**HfSiC2 (P3m1): setting the volume per atom by biaxial strain in the (11-20) plane**

Target: a volume per atom of 13.02 Å³ ± 0.01 Å³ for HfSiC2 (P3m1), by adjusting the biaxial strain in the (11-20) plane. Calculations: PBE, the unnamed code. Settings available for runs: -1.5, -1, -0.5 and 0 %. Intermediate values are not covered.

A first run at 0 % yields 13.27 Å³. So far the result is too high. It is known that stretching a crystal usually gives it more volume, so −1 % is the next setting to try. It gives 13.10 Å³. A linear estimate from the last two points puts the target near −1.47 %. We run at −1.5 %, the closest setting, and get 13.02 Å³. This is within the tolerance, so the search ends.